Which biaxial strain in the (001) plane gives HfTi3Si4 (Pmn2_1) a density of 5.86 g/cm³? We accept results within 0.01 g/cm³. The calculations use SIESTA 5.4.2 with PW91. We can only run the calculation at -1.5, -1, -0.5 and 0 %. No other settings are available.

At 0 %, the first run gives 5.78 g/cm³. So far the result is too low. Because stretching a crystal usually lowers its density, the next setting is −0.5 %. It gives 5.82 g/cm³.

The linear estimate from the last two runs is about −1.00 %. The closest setting we can use is −1 %. There the result is 5.86 g/cm³. The result lies within the tolerance of the target value. We stop.